Among 8 films that contain indium, one with a surface energy of 0.13 J/m² (tolerance 0.01 J/m²) is sought. The surface energy is calculated candidate by candidate using CHGNet 0.3.0 in the chgnet package. Each candidate's mean nearest-neighbour distance is already known from earlier work and is given in the table below.

| candidate | crystal structure | film | mean nearest-neighbour distance (Å) |
|---|---|---|---|
| Al2InSb3(11-20) | P3m1 | 9.0 Å | 2.669 |
| GaIn4As5(100) | Imm2 | 6.5 Å | 2.566 |
| In2SbAs(11-20) | P3m1 | 8.9 Å | 2.680 |
| Sc4AlInN6(010) | C2/m | 4.7 Å | 2.118 |
| Al2In2P3N(11-20) | P3m1 | 7.7 Å | 2.285 |
| GaIn3P4(010) | Cm | 6.1 Å | 2.436 |
| Ga2In3As5(100) | I-4m2 | 6.4 Å | 2.549 |
| K2InTl(110) | F-43m | 8.7 Å | 3.355 |

In earlier results for films that contain indium, those with a larger mean nearest-neighbour distance have mostly had a lower surface energy. This trend, which holds for films that contain indium, is used to guide the choice.

1. Starting with Ga2In3As5(100), the result is 0.20 J/m².
2. As the result is too high, the search moves to a larger mean nearest-neighbour distance, choosing GaIn4As5(100) (2.566 Å). This gives 0.18 J/m².
3. The value is above the target. The next candidate has a larger mean nearest-neighbour distance: Al2InSb3(11-20), at 2.669 Å, which gives 0.25 J/m².
4. For Al2InSb3(11-20) the result moves away from the target, which shows that the mean nearest-neighbour distance does not decide everything. As the result is too high, the search moves to a larger mean nearest-neighbour distance, choosing In2SbAs(11-20) (2.680 Å). This gives 0.13 J/m².

This is the crystal that matches 0.13 J/m², so the search finishes here.